The effective hole mass of crystals that contain strontium and a search for a target value

Which of 11 crystals that contain strontium has an effective hole mass of 0.68 mₑ, within 0.05 mₑ? We calculate the effective hole mass with PBE in CP2K, one candidate at a time. Before these calculations, the structures had been relaxed with PBEsol. From earlier calculations, each candidate has a known band gap. The table collects them.

| candidate | band gap (eV) |
|---|---|
| Sr2HfTiO6 (Amm2) | 2.636 |
| SrMgO4 (P2_1/c) | 2.753 |
| SrZnH2F2 (Cmmm) | 0.750 |
| Sr4ZrTi3O12 (Pmmm) | 2.031 |
| SrCaMg4Bi4 (P2/m) | 0.556 |
| BaSrAg4O4 (I-4m2) | 1.651 |
| SrTiO3 (P6_3/mmc) | 1.811 |
| BaSrZrSnO6 (P4mm) | 2.381 |
| BaSr2Sc2S6 (I4mm) | 1.137 |
| SrTi2GeO6 (P4mm) | 1.271 |
| Sr2CrHgS4 (P4/mmm) | 0.568 |

Among crystals that contain strontium, a larger band gap mostly goes with a larger effective hole mass, according to earlier results. That helps us pick the next candidate. The first candidate is Sr2HfTiO6. Its effective hole mass comes out as 1.33 mₑ. The result is too high. We move to a smaller band gap and take Sr4ZrTi3O12 (2.031 eV). It gives 1.27 mₑ. We are above the target. So we look for a smaller band gap. SrTi2GeO6, at 1.271 eV, gives 0.65 mₑ. So the search ends here, after three runs. This is the crystal we wanted.